Which of 12 point defects in crystals that contain selenium has a change in volume per atom of 0.41 %, within 0.08 %? Candidates are calculated one at a time with MACE-MPA-0+D3(BJ) in MACE 0.3.16. From earlier runs, the distance to the site's neighbours of each candidate is as follows.

```
candidate	crystal structure	defect	mean distance to neighbours (Å)
BiSbTe2Se	R3m	25% Sn, +2.4% biaxial strain in the (0001) plane	3.045
Hf2SeS3	P3m1	Nb-doped, −1.5% biaxial strain in the (0001) plane, cell of 24 atoms	2.510
Sc2TeSe2	R3m	7.14% P, −1% biaxial strain in the (0001) plane	2.474
Cd4TeSeS2	P3m1	Ga-doped, cell of 32 atoms	2.455
Ga2TeSe	Cm	Sb-doped, cell of 36 atoms	2.645
W3MoSe7S	P3m1	Sb-doped, cell of 48 atoms	2.738
WSe2	P6_3/mmc	S-doped, cell of 24 atoms	2.456
TiSn2SeS5	P3m1	P-doped, cell of 36 atoms	2.529
ZrSn2SeS5	P3m1	5% As	2.671
Sn2SeS3	Imm2	Cl-doped, cell of 24 atoms	2.785
GaInSe2	R3m	7.14% Sb	2.771
In4TeSeS2	P3m1	Sb-doped, −1.5% biaxial strain in the (0001) plane, cell of 32 atoms	2.784
```

Previous data on point defects in crystals that contain selenium link a larger distance to the site's neighbours to a larger change in volume per atom in most cases, and that steers which candidate comes next.

A first calculation on Sb-doped Ga2TeSe returns −0.16 %. Below target, so the next pick is GaInSe2 with 7.14% Sb, whose distance to the site's neighbours, 2.771 Å, is larger. Result: 0.41 %. This is the crystal we were looking for, so the search stops here.